We want to find, among 14 crystals of two elements, one with a density of 5.79 g/cm³, give or take 0.20 g/cm³. I calculate the density with PBE+U in the unnamed plane-wave code for one candidate after the other. Here are the candidates with their mean atomic masses, which are known in advance:

| candidate | mean atomic mass (u) |
|---|---|
| Mg3Cd (Cu3Au type) | 46.33 |
| Mg3Sc (Cu3Au type) | 29.47 |
| GdCd (CsCl type) | 134.83 |
| LuMg3 (Cu3Au type) | 61.97 |
| LuSc (WC type) | 109.96 |
| ZnTe (zinc blende) | 96.49 |
| NdS (rock salt) | 88.15 |
| ScCd (CsCl type) | 78.68 |
| NdSe (rock salt) | 111.61 |
| Mg3Al (Cu3Au type) | 24.97 |
| FeO (rock salt) | 35.92 |
| TmMg3 (Cu3Au type) | 60.46 |
| MgO (rock salt) | 20.15 |
| FeF2 (rutile) | 31.28 |

Among crystals of two elements, a higher mean atomic mass has mostly gone with a higher density in earlier results. That helped decide which candidate to try.

Starting with LuSc, the result was 6.80 g/cm³.

The value is too high, so the next choice was NdS, whose mean atomic mass is lower at 88.15 u. It came out at 6.18 g/cm³.

A linear estimate from the last two results points to a mean atomic mass of about 74.43 u. I took ScCd, the nearest of those left with 78.68 u, and got 5.88 g/cm³.

That matches the target of 5.79 g/cm³ within the tolerance, so this is the crystal I was looking for. It took three runs to find it.